This workflow searches for the biaxial strain in the (0001) plane that brings the band gap of ScInN2 (P3m1) to 1.636 eV (tolerance 0.010 eV). Each run is an SCAN calculation in GPAW. These calculations start from structures that had already been relaxed with PBE. Calculations can be carried out only at 0, +1.2, +2.4 and +3.6 %, so any answer is restricted to these settings.

Starting at +1.2 % gives a value of 1.596 eV. This is too low, and one run does not show which way to go, so a second run is made at 0 %. It gives 1.633 eV. This lies within the tolerance, so the search ends.